# Setting the change in volume per atom of W2MoO9 (Cmmm) by pressure

At which pressure does the change in volume per atom of W2MoO9 (Cmmm) come to −3.5 %, within 0.2 %? Calculations with PET-OMAD-S in UPET answer this. The set of permitted settings is 2.5, 5, 7.5 and 10 GPa. Runs outside this set are not possible.

Starting at 5 GPa, the calculation gives −2.8 %.

This is above the target. One run does not show which direction to go, so a second run is made at 2.5 GPa. It gives −1.4 %.

The result moved away from the target, so the search reverses to 7.5 GPa, which gives −4.0 %.

The results for the adjacent settings 5 GPa and 7.5 GPa enclose −3.5 %, yet each lies outside the tolerance. The closest result belongs to 7.5 GPa and amounts to −4.0 %. Joining the two results by a straight line gives an estimate of about 6.5 GPa for the target.